Tuning the band gap of ZnAl2SnO6 (P-3m1) by biaxial strain in the (0001) plane

The aim of this search is to find the biaxial strain in the (0001) plane at which the band gap of ZnAl2SnO6 (P-3m1) reaches 0.67 eV, within 0.03 eV. Each setting is checked by a calculation with B3LYP in VASP 6.6.1. The structures used here were relaxed beforehand with PBE+D3(BJ), a separate method from the one used for the properties. Runs are possible only at the following settings: -2, -1, 0, +1 and +2 %.

The first run, at +2 %, gives 0.17 eV.

With the starting setting at the edge of what is available and its result below the target, the search can only proceed in one direction. It moves to +1 %, where the calculation returns 0.34 eV.

The linear estimate from the last two runs is about -0.9 %. Taking the nearest available setting, -1 %, the calculation gives 0.65 eV.

After three runs, the setting -1 % gives 0.65 eV, close enough to 0.67 eV to end the search.

All of these runs are collected in the following table, in the sequence in which they were carried out.

```
strain (%)  band gap (eV)
2                    0.17
1                    0.34
-1                   0.65
```